Setting the pressure to reach a chosen density in ZnHgS2 (P3m1)

For ZnHgS2 (P3m1), we search for the pressure that brings the density to 6.32 g/cm³. A result within 0.01 g/cm³ counts as a match. The method is r2SCAN, and the program is the unnamed code. Only the following settings are possible for the runs: 0, 1, 2 and 3 GPa.

We start at 0 GPa. The result is 6.06 g/cm³. The result was too low, so the setting had to change. From physics, pressure raises the density. This points to 1 GPa, which gave 6.15 g/cm³. We draw a straight line through the last two results. It meets the target at about 2.9 GPa. So we run at 3 GPa, the closest available setting, and get 6.32 g/cm³. So the target of 6.32 g/cm³ is met within the tolerance. It took three runs.